The question addressed is which biaxial strain in the (010) plane gives Al2GaInSbAsP2 (Cm) a minimum direct gap of 0.504 eV to within 0.010 eV. The answer comes from a series of r2SCAN calculations in VASP. Runs are possible only at the following settings: -3, -2, -1 and 0 %.

At 0 %, the starting point, the result is 0.339 eV. With the starting setting at the edge of what is available and its result below the target, the search can only proceed in one direction. It moves to -1 %, where the calculation returns 0.421 eV. From the last two points, a linear estimate places the target at roughly -2.0 %. The run at -2 %, the closest setting on offer, returns 0.484 eV. The last step moved the value in the right direction but not far enough, so the next run goes further, to -3 %, and gives 0.536 eV. The search ends without a setting that satisfies the tolerance. Its best result comes from -2 %, at 0.484 eV. Since the target of 0.504 eV falls between the values for the adjacent settings -3 % and -2 %, a linear estimate between them puts the matching setting near -2.4 %.